We seek the biaxial strain in the (10-10) plane at which SiGe (P-6m2) has a minimum direct gap of 0.33 eV, to within 0.01 eV, and we use PBE in GPAW to find it. We can run the calculation only at -1.5, -1, -0.5 and 0 %.

A first calculation at 0 % returns 0.42 eV.

An extreme setting starts the search, and its result exceeds the target. This leaves candidates on one side only. Among them, -1 % comes next and gives 0.33 eV.

The value falls within the tolerance, which concludes the search.